The question was at which share of Si replaced by Al the volume per atom of Ta3Si3C5 (Cm) reaches 11.6 Å³, within 0.1 Å³. We answered it with RPBE calculations in SIESTA 5.4.2. Runs were only possible at 0, 33.3, 66.7 and 100 %.

The search began at 0 %. The result was 10.9 Å³.

After the first run at the end of the range gave too low a value, the only settings left were on one side of it. We ran 33.3 % next. The result was 11.0 Å³.

The last step went the right way but not far enough, so the next run was at 66.7 %, further on. It gave 11.3 Å³.

Still short of the target, though moving the right way. We went on to 100 %, which gave 11.6 Å³.

With that, the target was met and the search was closed.